### Picking one of the crystals of space group Pna2_1 by its maximum zone-centre phonon frequency without LO shift

The aim is to find, among 8 crystals of space group Pna2_1, one with a maximum zone-centre phonon frequency without LO shift of 598.74 cm⁻¹, to within 20.00 cm⁻¹. Candidates are calculated one after another with MACE-MPA-0, using MACE 0.3.16. Earlier calculations give the following values of volume per atom for the candidates.

```
candidate	volume per atom (Å³)
MgSiAs2	24.27
SiO2	15.67
TiZnO3	10.39
ZnP2	20.00
CrInO3	11.12
ZnHgSe2	27.04
WMoC	12.59
LiInS2	23.56
```

In previous results for crystals of space group Pna2_1, the maximum zone-centre phonon frequency without LO shift is mostly lower when the volume per atom is larger. That trend guides which candidate to try.

1. We start with TiZnO3. Its maximum zone-centre phonon frequency without LO shift comes out as 769.50 cm⁻¹.
2. Above the target. Next is WMoC, with a volume per atom of 12.59 Å³, which is larger. The calculation gives 611.11 cm⁻¹.

So this crystal meets the target 598.74 cm⁻¹, and no further candidates need to be checked.